Task: find the biaxial strain in the (0001) plane that brings the strain normal to the plane of Li2NbOsO6 (R3) to 2.1 %. The result may deviate by 0.2 %. We compute with LDA in Quantum ESPRESSO. The search is limited to the settings -2.4, -1.2, +1.2 and +2.4 %.

First run: at +1.2 %, the value is -1.0 %. The value so far is too low. We know that a crystal that is stretched in a plane usually gets thinner across it. The next setting is therefore -2.4 %. It gives 2.0 %. The result is close enough to 2.1 %. No further run is needed.